Crystals with the Heusler structure that contain silicon screened for a target lattice parameter a

Which of 8 crystals with the Heusler structure that contain silicon has a lattice parameter a of 5.53 Å, within 0.02 Å? The lattice parameter a is calculated with LDA in GPAW, one candidate at a time. For every candidate the mean atomic mass is known beforehand. It is given below.

| candidate | mean atomic mass (u) |
|---|---|
| MnFe2Si | 48.68 |
| Ru2SiAs | 76.29 |
| LiCo2Si | 38.22 |
| Ni2SiGe | 54.53 |
| LiCu2Si | 40.53 |
| Ru2SiGe | 75.71 |
| MgCo2Si | 42.56 |
| MnCo2Si | 50.22 |

Previous results show that, for crystals with the Heusler structure that contain silicon, the mean atomic masses and lattice parameters a mostly rise together: a higher mean atomic mass goes with a larger lattice parameter a. The choice was made accordingly. For MnFe2Si, taken first, the lattice parameter a is found to be 5.48 Å. To raise the value, Ni2SiGe is calculated (mean atomic mass 54.53 u, higher): 5.69 Å. A straight line through the last two results puts the target at a mean atomic mass of about 50.07 u. Of those left, MnCo2Si comes nearest (50.22 u) and gives 5.52 Å. With this result the search ends, since this crystal is the one being looked for.